Choosing the pressure to tune the mean nearest-neighbour distance of Cu2Ag3AuSn2 (Amm2)

Question: which pressure gives Cu2Ag3AuSn2 (Amm2) a mean nearest-neighbour distance of 2.754 Å, to within 0.004 Å? Runs with GPAW at the PBEsol level settle it. The possible settings are 0, 5, 10, 15 and 20 GPa, and no others.

At 0 GPa, the starting value is 2.774 Å. So far the result is too high, and pressure usually brings the atoms closer together. The search therefore moves to 10 GPa, with 2.738 Å. From a straight line through the last two runs, the estimate is 5.6 GPa. The run at 5 GPa, nearest to it, gives 2.756 Å. That matches 2.754 Å within tolerance, so the search stops here, after three runs.